A search for a given band gap among crystals of space group R-3

Using CP2K with LDA, candidates from 12 crystals of space group R-3 are calculated one by one until the band gap matches 2.4 eV within 0.1 eV. For each candidate, the formation energy was obtained in earlier calculations. The values are collected here.

```
candidate,formation energy (eV/atom)
CaPbO3,-2.078
CaMgC2O6,-2.395
MgTiO3,-3.245
La2ZrZnO6,-3.294
Cr2Te3,-0.088
MgGeO3,-2.401
LaI3,-1.890
YI3,-1.863
La2ZnSnO6,-2.740
MgSnO3,-2.278
MgCdC2O6,-1.908
CaSnO3,-2.500
```

Among crystals of space group R-3, earlier results show that a higher formation energy mostly goes with a smaller band gap. We use this to choose the next candidate.

Starting with CaMgC2O6, the result is 5.1 eV.

With the value above the target, YI3 is chosen for its higher formation energy of -1.863 eV/atom. It yields 2.4 eV.

The search among the candidates therefore ends with this crystal, whose result lies within the tolerance.